The target is a density of 5.14 g/cm³ for AlGa4In3As8 (Pm), with a tolerance of 0.01 g/cm³. The setting varied is the biaxial strain in the (010) plane. Each run uses r2SCAN in VASP 6.6.1. The set of possible settings was limited to -1, 0, +1 and +2 %.

We begin at +2 %. The result is 5.07 g/cm³.

The result so far is too low. It is known that stretching a crystal usually lowers its density. The next run therefore uses +1 %. It gives 5.14 g/cm³. This is close enough to the target value of 5.14 g/cm³. The search therefore ends.